This search finds the biaxial strain in the (001) plane that gives Ti2CuAg (P4mm) a volume per atom of 15.92 Å³, within 0.01 Å³. Each run is a PET-OMat-S calculation in UPET 0.3.1. Calculations are available only at -0.75, 0, +0.75 and +1.5 %.

Run one, at +0.75 %: 15.83 Å³. The value so far is too low. Since stretching a crystal usually gives it more volume, the next run uses +1.5 %, which gives 15.92 Å³. This matches the target within the tolerance. The search ends here, after two runs.